### Finding the pressure that gives Si4GeC3 (Pmm2) a wanted mean nearest-neighbour distance

This section searches for the pressure that brings the mean nearest-neighbour distance of Si4GeC3 (Pmm2) to 1.948 Å, within 0.001 Å. All runs use LDA in SIESTA. Only the settings 0, 2, 4, 6 and 8 GPa are open to us for calculations.

We begin with a run at 6 GPa, which gives 1.937 Å. So far the result is too low. We know that pressure usually brings the atoms closer together. This points to 4 GPa, which yields 1.942 Å. A linear estimate from the last two points puts the target at about 1.6 GPa. The closest setting available is 2 GPa, and it yields 1.948 Å. Since the value is within the tolerance, the search ends.